Searching films that contain oxygen for a target electron affinity

Among 13 films that contain oxygen, we seek one whose electron affinity is 3.4 eV within 0.1 eV, calculating candidates one by one with PBEsol in VASP. Geometries come from a separate, earlier relaxation with PBE.

Values of the band gap, known from earlier calculations, are given for each candidate in the table below.

```
candidate,crystal structure,film,band gap (eV)
GeO2(001),P4_2/mnm,7.3 Å,0.4
Na5La3Lu2O10(110),–,"8 Å, Lu at the surface",2.1
YTaO4(010),P2/c,5.5 Å,4.6
K2Si2Pb2O7(10-10),P-3,14.9 Å,3.1
Mg2ZnO3(001),Immm,4.5 Å,0.4
ZrHfO4(010),Pmmn,5.4 Å,2.6
SrHfO3(100),I4/mcm,11.6 Å,3.8
Mg3ZnO4(11-20),R-3m,7.6 Å,1.3
SnPbO2(11-20),R3m,5.7 Å,1.0
ZnO(10-10),wurtzite,8.5 Å,1.0
Rb2SnO2(100),P2_12_12_1,11.8 Å,2.0
ZrO2(001),P2_1/c,5.3 Å,3.9
AlPO4(001),P2_1,9.0 Å,3.7
```

For films that contain oxygen, earlier results link a larger band gap with a smaller electron affinity in most cases, which indicates where to look next.

Calculation starts with Rb2SnO2(100), whose electron affinity comes out at 1.1 eV. Since the result falls short of the target, the next choice is Mg2ZnO3(001), whose band gap of 0.4 eV is smaller. It yields 3.6 eV. Since the result exceeds the target, the next choice is SnPbO2(11-20), whose band gap of 1.0 eV is larger. It yields 3.4 eV. The search therefore ends here, with this crystal as the one sought.